For Al2Ga4P3N3 (P3m1), the aim was to find the pressure at which the density came to 4.52 g/cm³, to within 0.01 g/cm³. This was done by calculations with PBEsol, using VASP 6.6.1. Calculations could be performed at 0, 3, 6 and 9 GPa, and at these settings alone.

The value obtained in the first run, at 3 GPa, was 4.33 g/cm³. The value obtained so far was too low. Since pressure raises the density, the next run used 9 GPa, which gave 4.52 g/cm³. This result met the target of 4.52 g/cm³ within the tolerance, which ended the search after two runs.